At which pressure does the volume per atom of TiCoSb (half-Heusler) reach 16.68 Å³, within 0.03 Å³? rev-vdW-DF2 calculations in CP2K answer this. The available settings are 0, 2, 4 and 6 GPa, and no others.

The first run, at 0 GPa, gives 17.11 Å³. The value so far is too high. Since pressure lowers the volume per atom, the next setting is 2 GPa, which gives 16.88 Å³. A linear estimate based on the last two runs gives about 3.7 GPa. The closest setting available is 4 GPa, with 16.66 Å³. The result is close enough to 16.68 Å³, and the search ends here.